### Choice of shear strain between [110] and [001] for a target minimum direct gap of BeTe (zinc blende)

Target: a minimum direct gap of 3.93 eV for BeTe (zinc blende), within 0.04 eV. The shear strain between [110] and [001] is varied, and each run is calculated with HSE06 in the unnamed plane-wave code. The available settings are limited to 0, +2.25, +4.5 and +6.75 %.

We start at +6.75 % and obtain 3.65 eV. With the value of the first run too low at the extreme setting, the search can proceed in one direction only. It continues with +2.25 %, giving 4.22 eV. By linear estimate from the last two runs, the target lies at about +4.5 %. The run at +4.5 %, the nearest setting available, gives 3.94 eV. The result meets the target of 3.93 eV within tolerance, so the search stops here, after three runs.